### Search over pressure for a chosen density of Zr2TiGeO8 (Cm)

Target: a density of 4.95 g/cm³ for Zr2TiGeO8 (Cm), within 0.03 g/cm³. Calculations with PBEsol in VASP search over pressure. Only the settings 0, 5, 10, 15 and 20 GPa are available for runs.

Run one: 0 GPa, with 4.55 g/cm³. The current value is too low. As pressure raises the density, the search steps to 10 GPa and obtains 4.83 g/cm³. On a straight line through the last two points, the target lies at about 14.3 GPa. A run at the nearest setting, 15 GPa, gives 4.96 g/cm³. That meets the target of 4.95 g/cm³ within tolerance. The search stops here, after three runs.